This section looks for a minimum direct gap of 1.600 eV, within 0.100 eV, among 9 crystals that contain carbon. We compute the minimum direct gap of each candidate separately, with PBE in the unnamed plane-wave code. We already know the mean atomic mass of every candidate. The values are listed here.

| candidate | mean atomic mass (u) |
|---|---|
| Sn2CO6 (C222) | 38.38 |
| Ge2CO6 (C222) | 28.14 |
| SiC7 (P3m1) | 14.02 |
| Si2CO6 (C222) | 18.24 |
| Ti2Si3C5 (P3m1) | 24.00 |
| Si6SnC7 (R3m) | 26.52 |
| ScIn3C3 (P6_3/mmc) | 60.78 |
| ZrC (R3m) | 51.62 |
| Hf2Si3C5 (P3m1) | 50.13 |

The choice follows a trend seen in earlier results for crystals that contain carbon. Those with a higher mean atomic mass mostly have a smaller minimum direct gap.

The first candidate is Hf2Si3C5. Its minimum direct gap comes out at 1.171 eV.

This is too low. So a crystal with a lower mean atomic mass is next: Ge2CO6, with a mean atomic mass of 28.14 u. It gives 3.221 eV.

This lies above the target. We therefore try Sn2CO6, whose mean atomic mass is higher, at 38.38 u. Its result is 1.627 eV.

The crystal matches the target within the tolerance. The search ends.